## Locating the pressure at which AlGaIn2AsP3 (Pmm2) reaches a set minimum direct gap

Using the unnamed code with r2SCAN, we vary the pressure for AlGaIn2AsP3 (Pmm2) until its minimum direct gap comes to 1.624 eV, within 0.010 eV. We can run the calculation at 0, 1, 2 and 3 GPa, but not at any other setting.

The first run, at 0 GPa, gives 1.471 eV. Run one was made at the edge of the available settings. Its value was too low, which leaves settings on one side only. Setting 2 GPa comes next and gives 1.626 eV. That meets the target of 1.624 eV within the tolerance. The search ends after two runs. By interpolation, the setting for exactly 1.624 eV lies near 1.97 GPa.